I ask which of 10 crystals that contain nickel has a minimum optical phonon frequency of 40.03 cm⁻¹, within 5.00 cm⁻¹, and calculate the minimum optical phonon frequency one candidate at a time with AM05 in SIESTA. For each candidate, earlier calculations provide the mean nearest-neighbour distance, which I list below.

| candidate | structure | mean nearest-neighbour distance (Å) |
|---|---|---|
| Fe3Ni | Cu3Au type | 2.4536 |
| ScNi2 | cubic Laves | 2.5422 |
| NiBi | NiAs type | 2.6432 |
| InNi3 | I4/mmm | 2.5660 |
| FeNi | P4/mmm | 2.4696 |
| LuNiSb | half-Heusler | 2.6696 |
| V2Ni | antifluorite | 2.3849 |
| Rb2NiTe2 | Immm | 2.9826 |
| NiRu2 | P-3m1 | 2.5863 |
| TaNiSi | half-Heusler | 2.4266 |

For crystals that contain nickel, earlier results indicate that the minimum optical phonon frequency is mostly lower where the mean nearest-neighbour distance is larger. This guides my choice.

1. For the first candidate, LuNiSb, the calculation gives 165.78 cm⁻¹.
2. The result exceeds the target. I therefore choose Rb2NiTe2, whose mean nearest-neighbour distance is larger at 2.9826 Å, and obtain 41.20 cm⁻¹.

This crystal matches the target of 40.03 cm⁻¹ within the tolerance, so it is the one I was looking for. The search took two runs.